# Finding the strain along [100] under uniaxial stress that gives PdPt3Si4 (Pm) a chosen transverse strain

Suppose we need the transverse strain of PdPt3Si4 (Pm) to be 0.42 %, within 0.08 %. We find the strain along [100] under uniaxial stress that achieves this by calculating with SevenNet-0 in SevenNet at one setting after another. The available settings are -2, -1, +1 and +2 %. Any answer therefore has to be one of these values.

We begin at −2 % and obtain 0.85 %. The result so far is too high. Since a crystal that is stretched in one direction usually shrinks across it, the next setting should lie on the side that corrects this, so we ran −1 %, which gave 0.42 %. This result meets the target within the tolerance, so we stopped the search at this point.